# Tuning the volume per atom of BaZrAl2O6 (R32) by pressure

Using LAMMPS and rigid-ion Morse, a series of runs was performed on BaZrAl2O6 (R32) to locate the pressure at which its volume per atom equals 10.59 Å³ within 0.02 Å³. The setting may take the values 0, 2, 4 and 6 GPa and no others.

The value obtained at 4 GPa, the starting point, is 10.69 Å³.
So far the value is too high. It is known that pressure lowers the volume per atom. The search therefore continues with 6 GPa, and the result is 10.58 Å³.
The result is within the tolerance, so no further runs are needed. The search required two runs in total.